### Which of the crystals of space group P-31m has the wanted maximum zone-centre phonon frequency without LO shift

Among 10 crystals of space group P-31m, we look for a maximum zone-centre phonon frequency without LO shift of 239.49 cm⁻¹, within 4.00 cm⁻¹. Calculations with PBE+D3(BJ) in VASP test the candidates one after another.

We start from earlier calculations. They give the following mean nearest-neighbour distance for the candidates.

| candidate | mean nearest-neighbour distance (Å) |
|---|---|
| Pt2SnS6 | 2.41 |
| SbI3 | 3.03 |
| GeSn2Se6 | 2.63 |
| ScI3 | 2.88 |
| YI3 | 3.02 |
| BiI3 | 3.09 |
| AsI3 | 2.87 |
| ZrHf2Se6 | 2.67 |
| BiBr3 | 2.89 |
| BiCl3 | 2.74 |

A rule from earlier results applies to crystals of space group P-31m. Those with a larger mean nearest-neighbour distance mostly have a lower maximum zone-centre phonon frequency without LO shift. So the mean nearest-neighbour distance guides the choice.

We start with SbI3. The result is 165.20 cm⁻¹. Too low. We move to a smaller mean nearest-neighbour distance and pick BiCl3 (2.74 Å). The result is 238.32 cm⁻¹. The result matches 239.49 cm⁻¹ within the tolerance. The search among the crystals stops here.